For CS14 (R-3m), we are looking for the pressure that gives a minimum direct gap of 3.64 eV within 0.01 eV. Each run is an HSE06+D3 calculation in VASP. For now, the set of settings we can run is limited to 0, 0.5, 1 and 2 GPa.

At 0 GPa, the starting point, the result is 3.78 eV. A value that is too high from the very end of the range narrows things down to one side. Our next run therefore used 1 GPa, and it returned 3.60 eV. The target sits between the values at 0 GPa and 1 GPa. A run at 0.5 GPa, between those two, gives 3.67 eV. We have run out of settings to try. 0.5 GPa and 1 GPa sit next to each other and their results straddle 3.64 eV, but neither is close enough. The better of the two is 0.5 GPa, giving 3.67 eV. A linear estimate places the target near 0.71 GPa.